For Al4AsP3 (Amm2), we look for the share of P replaced by N at which the lattice parameter b equals 6.79 Å to within 0.05 Å. Each run uses PBE in SIESTA. The setting can take the values 0, 33.3, 66.7 and 100 %, and runs at intermediate settings are not possible.

Starting from 66.7 %, the calculation returns 7.11 Å.

Too high, but a single run does not tell us the direction. At 0 % the result is 7.89 Å.

The straight line through the last two results meets the target at roughly 94 %. Running at the nearest setting, 100 %, gives 6.82 Å.

That meets the target of 6.79 Å within the tolerance. The search ends after three runs.